Which biaxial strain in the (10-10) plane brings the mean nearest-neighbour distance of LaYScAlO6 (R3) to 2.0182 Å, within 0.0006 Å? The answer is sought with r2SCAN in VASP. Calculations are available only at the following settings: 0, +0.8, +1.6 and +2.4 %.

The first run, at 0 %, gives 2.0101 Å. The value so far is too low. Since stretching a crystal usually moves its atoms apart, the next run moves to +1.6 %, which gives 2.0182 Å. The result is close enough to the target of 2.0182 Å, and the search stops here.